# Share of In replaced by Al and the lattice parameter b of GaIn2Sb3 (Cc)

At which share of In replaced by Al does the lattice parameter b of GaIn2Sb3 (Cc) reach 7.90 Å, within 0.02 Å? We answer this with PBE calculations in CP2K. Settings available for runs: 0, 25, 75 and 100 %. Intermediate values are not covered.

We start at 100 % and obtain 7.61 Å. Since the first run already sat at the end of the range and fell short of the target, only settings on one side are left. Next is 75 %: 7.69 Å. From a linear estimate the target lies at about 9 %. Running at the nearest setting, 0 %, yields 7.95 Å. A straight line through the two latest runs hits the target near 14 %, so the next run is at 25 %. It gives 7.87 Å. No setting reaches the target. 0 % and 25 % are neighbouring settings whose results bracket 7.90 Å, but neither lies within the tolerance. The closer one is 25 %, with 7.87 Å. A straight line between the two results reaches the target at about 16 %.